A search of crystals of three elements for a given shear modulus

Target: a shear modulus of 37.81 GPa, within 1.00 GPa, among 14 crystals of three elements. Method: PET-MAD-S 1.6+D3(BJ) in UPET, one candidate per run. The table below summarises the volume per atom for each candidate, taken from earlier calculations.

```
candidate        volume per atom (Å³)
Mg3Te2S (I-4m2)                  29.1
In4AsP3 (Pm)                     26.0
BaSrF4 (P4/mmm)                  17.8
TiSnS4 (P3m1)                    21.3
ZrSeS (P2/m)                     24.2
AsPTe3 (C2/m)                    26.9
PtSn3S8 (P-3m1)                  21.7
Ta3NbP4 (C2)                     15.5
LiBiF4 (R-3m)                    13.4
MgZnF4 (I4_1md)                  11.1
Cd2SeS (P-4m2)                   26.6
Zr3Si3N8 (P-6)                   13.3
Bi3SbS6 (R3m)                    25.4
In4TeS3 (Pm)                     25.8
```

Among crystals of three elements, a larger volume per atom has mostly gone together with a lower shear modulus in earlier results. The search uses this as a guide. The first run is for Cd2SeS and gives 14.30 GPa. The result lies below the target, which points to a smaller volume per atom. The next candidate is TiSnS4, with 21.3 Å³, and it gives 23.54 GPa. A straight line through the last two results puts the target at a volume per atom of about 13.1 Å³. Of the remaining candidates, Zr3Si3N8 comes nearest (13.3 Å³), and it gives 37.91 GPa. With this the search is complete. This crystal meets the target of 37.81 GPa within the tolerance.